Search over pressure for H4SeCN2 (Pmc2_1). Target density: 2.600 g/cm³ ± 0.020 g/cm³. Method rVV10, program VASP. Only 0, 1, 2 and 3 GPa are open for calculation.

First run at 0 GPa gives 2.193 g/cm³. As pressure raises the density, a value that is too low calls for a step toward 2 GPa. That run gives 2.486 g/cm³. The last two runs put the target at about 2.8 GPa on a straight line. The closest setting, 3 GPa, gives 2.587 g/cm³. This is within tolerance of the target, so the search ends.